Among 15 crystals of space group Fmm2 that contain sulfur, I'm looking for one whose density comes to 4.85 g/cm³, within 0.09 g/cm³. Method: PBEsol in VASP, one candidate per run. Each candidate's mean atomic mass is already available. The list:

| candidate | mean atomic mass (u) |
|---|---|
| TiZnCu2Se2S2 | 58 |
| FeAg2SnS4 | 65 |
| Rb2Pt3Se2S2 | 109 |
| NbTl3Se2S2 | 116 |
| In4TeSeS2 | 91 |
| Ga4TeSeS2 | 69 |
| Sn2Se3S | 84 |
| ZnCu2SnSe2S2 | 67 |
| Al4TeSeS2 | 47 |
| Cs2Pt3Se2S2 | 119 |
| ZnAu2GeSe2S2 | 94 |
| BaAg2GeSe2S2 | 81 |
| CdAg2SnSe2S2 | 84 |
| CdCu2SnTe2S2 | 85 |
| Au2HgSnTe2S2 | 129 |

The choice leans on earlier results for crystals of space group Fmm2 that contain sulfur, where a higher mean atomic mass has mostly meant a higher density. First candidate: Al4TeSeS2. Its density comes out at 3.48 g/cm³. That's too low, so next is a crystal with a higher mean atomic mass: BaAg2GeSe2S2, at 81 u. It gives 5.54 g/cm³. The last two results, joined by a straight line, point to a mean atomic mass of about 70 u. Among the candidates left, Ga4TeSeS2 is nearest, with 69 u, and gives 5.04 g/cm³. A linear estimate from the two most recent results suggests a mean atomic mass of approximately 64 u. The nearest remaining candidate is FeAg2SnS4, with 65 u, which yields 4.94 g/cm³. This crystal fits the target of 4.85 g/cm³. The search ends here.